# Search for the biaxial strain in the (010) plane that gives CoNiPt2 (Cmmm) a target density

The question is at which biaxial strain in the (010) plane the density of CoNiPt2 (Cmmm) reaches 16.45 g/cm³, within 0.01 g/cm³. Calculations with EAM in LAMMPS answer it. No runs can be made at settings other than -1, 0, +1 and +2 %.

At 0 %, the first run gives 16.53 g/cm³.

The last result was too high. It follows from physics that stretching a crystal usually lowers its density. The search accordingly proceeds to +1 %. The run gives 16.48 g/cm³.

Drawing a straight line through the last two runs puts the target at about +1.6 %. The run is made at +2 %, as close as possible. It gives 16.45 g/cm³.

The setting +2 % gives 16.45 g/cm³. The target is met after three runs.